The aim of this part of the work was to locate the biaxial strain in the (0001) plane for which the minimum optical phonon frequency of CrSe2 (P6_3/mmc) equals 21.34 cm⁻¹ within a tolerance of 0.40 cm⁻¹. The calculations were carried out with rev-vdW-DF2 in VASP 6.6.1. Since runs are possible only at -2, -1, 0, +1 and +2 %, the answer is restricted to these values.

At 0 %, the initial run gives 26.56 cm⁻¹. The result lies above the target. Because one run alone does not indicate the direction of change, we carried out a second calculation at +1 %, which yields 23.65 cm⁻¹.

From a linear estimate through the previous two runs, the target should lie at about +1.8 %. The closest setting that can be used is +2 %, and it gives 21.53 cm⁻¹. This is close enough to the target of 21.34 cm⁻¹ to fall within the tolerance, which ended the search.